### The thickness of a film with (010) faces at which Li2Ga2Se3S (Cm) reaches a target ionisation energy

To find where the ionisation energy of Li2Ga2Se3S (Cm) equals 5.78 eV within 0.04 eV, we vary the thickness of a film with (010) faces and calculate each setting with PBEsol in VASP. We compute this quantity only at 3.9, 5.9, 7.9 and 9.8 Å.

The search begins at 7.9 Å, which yields 5.64 eV. A second run at 9.8 Å gives 5.46 eV. It is needed because the first value is too low and one run does not show which way to move. Since the step points in the wrong direction, we reverse and calculate at 3.9 Å, which gives 6.32 eV. Since the results at 3.9 Å and 7.9 Å bracket the target, we choose 5.9 Å, between them, and obtain 5.80 eV. The result meets the tolerance, and no further runs are needed.